**Searching crystals that contain indium for a wanted shear modulus**

From 11 crystals that contain indium, find one with a shear modulus of 21.36 GPa, to within 2.00 GPa. Candidates are calculated singly with MACE-MPA-0 in MACE.

The formation energy of each candidate is known from earlier calculations:

```json
[
  {"candidate": "RbHf2InO6 (P4/mmm)", "formation energy (eV/atom)": -2.72},
  {"candidate": "In2Ni2Au (P3m1)", "formation energy (eV/atom)": -0.16},
  {"candidate": "Ga3InSb3As (Amm2)", "formation energy (eV/atom)": -0.14},
  {"candidate": "Ga2In3AsP4 (R3m)", "formation energy (eV/atom)": -0.28},
  {"candidate": "Y3Sc4InN8 (Pm)", "formation energy (eV/atom)": -1.55},
  {"candidate": "In2Ag2Te3Se (Fmm2)", "formation energy (eV/atom)": -0.34},
  {"candidate": "Al5InAg6O12 (P-31m)", "formation energy (eV/atom)": -1.92},
  {"candidate": "Li2GaInS4 (I-4)", "formation energy (eV/atom)": -1.00},
  {"candidate": "InAuSb2 (P3m1)", "formation energy (eV/atom)": 0.00},
  {"candidate": "In4Te2SeS (Pm)", "formation energy (eV/atom)": -0.37},
  {"candidate": "La3InO (Pm-3m)", "formation energy (eV/atom)": -1.50}
]
```

Among crystals that contain indium, a higher formation energy has mostly gone with a lower shear modulus in earlier results, so the search uses this as a guide. Starting with Y3Sc4InN8, the result is 127.38 GPa. That is too high, so a crystal with a higher formation energy comes next: InAuSb2, with a formation energy of 0.00 eV/atom. It gives 9.84 GPa. By a linear estimate from the last two results, the target lies at a formation energy near -0.15 eV/atom. Closest among the rest is Ga3InSb3As, at -0.14 eV/atom, which gives 21.95 GPa. Since this result meets the target within the tolerance, this crystal is the answer.